## Setting the strain normal to the plane of GaAlN2 (P3m1) by varying the biaxial strain in the (0001) plane

Sought: the biaxial strain in the (0001) plane that brings the strain normal to the plane of GaAlN2 (P3m1) to 0.44 %, within 0.09 %. Each run uses PBEsol in VASP. Only the settings -1.6, -0.8, +0.8 and +1.6 % are available for calculation, and no values in between can be run.

A first run at +1.6 % yields −0.86 %. It is known that a crystal that is stretched in a plane usually gets thinner across it. Because the current value is too low, the next run used +0.8 % and obtained −0.42 %. The last two runs, joined by a straight line, point to about −0.76 %. At −0.8 %, the nearest available setting, the result is 0.42 %. That result is within the tolerance, and the search stops after three runs.